## Dependence of the uniaxial stress of HfTi2V3N6 (C2/m) on strain along [001] under uniaxial stress

This experiment determines, with r2SCAN in VASP 6.6.1, the strain along [001] under uniaxial stress at which HfTi2V3N6 (C2/m) has a uniaxial stress within 1.000 GPa of 7.930 GPa. Only the settings -2, -1, +1 and +2 % are available for the calculations.

First setting: −1 %. Result: −5.442 GPa.

At this stage the result is too low, and more stretching needs more tensile stress. Setting +1 % is therefore run next. It gives 4.525 GPa.

A straight line through the last two runs reaches the target at about +1.7 %. The nearest available setting is +2 %, which gives 8.005 GPa.

With this result inside the tolerance, the search is concluded.

Each of the runs described is set out in the table that follows, in the order performed.

| strain (%) | uniaxial stress (GPa) |
|---|---|
| −1 | −5.442 |
| 1 | 4.525 |
| 2 | 8.005 |